At what strain along [010] under uniaxial stress does the minimum direct gap of ZrHfTi2O8 (C222) come to 2.35 eV, within 0.01 eV? This is answered by calculations with PBEsol, carried out in Quantum ESPRESSO. The data set contains runs for -2, -1, 0, +1 and +2 %, and for no other settings.

The first setting tried is +1 %, and the result is 2.31 eV.

The value is below the target, and a single run does not show the direction to take. A second run at 0 % gives 2.27 eV.

The last two runs define a straight line that meets the target at about +2.0 %. The nearest setting available is +2 %, where the calculation gives 2.35 eV.

The result is within the tolerance, so the search stops here.

Below, the runs described in this section are gathered in one table, kept in the order in which they were made.

```
strain (%)  minimum direct gap (eV)
1                              2.31
0                              2.27
2                              2.35
```